# Setting the minimum direct gap of Al2Ga4As3P3 (Cm) by adjusting the strain along [010] under uniaxial stress

The aim of this search is to find the strain along [010] under uniaxial stress at which the minimum direct gap of Al2Ga4As3P3 (Cm) reaches 0.97 eV, within 0.01 eV. The question is answered with PBE+D3(BJ) calculations in GPAW. The crystal structures used here had been relaxed beforehand with PBE. Only the settings 0, +1, +2 and +3 % are available for the runs.

The first calculation, at +2 %, gives 0.89 eV.

Because the result is too low and a single run cannot reveal the direction to take, a further calculation follows at +1 %. It gives 0.97 eV. The value now agrees with the target of 0.97 eV within the tolerance, and the search is complete after two runs.